On the biaxial strain in the (001) plane required for a given volume per atom of MnFe2Ni9 (P4/mmm)

At what biaxial strain in the (001) plane does the volume per atom of MnFe2Ni9 (P4/mmm) reach 11.36 Å³, to within 0.01 Å³? This question is addressed here by calculations with MACE-MPA-0 in MACE 0.3.16. The set of settings at which calculations were possible is limited to -1, -0.5, 0, +0.5 and +1 %.

Calculated at -1 %, the value is 11.15 Å³. The search has so far produced a value that is too low. As stretching a crystal usually gives it more volume, the next run is made at 0 %, which returns 11.26 Å³. On a linear estimate from the last two points, the target should be reached at roughly +0.91 %. At +1 %, the nearest setting available, the calculation gives 11.36 Å³. The calculation at +1 %, giving 11.36 Å³, meets the target, and no further runs are required.